At which pressure does the lattice parameter a of TaNbO4 (Cmmm) reach 6.961 Å, within 0.004 Å? Calculations with SevenNet-l3i5 in SevenNet 0.13.0 are used to find it. No settings other than 0, 3, 6 and 9 GPa can be run.

Run 1, at 0 GPa: 7.039 Å.

Because pressure usually shortens the lattice parameters, a value that is too high calls for a move toward 6 GPa. That run gives 6.983 Å.

The last two results, joined by a straight line, reach the target at about 8.4 GPa. At 9 GPa, the nearest available setting, the result is 6.960 Å.

This matches the target within tolerance. Three runs in total.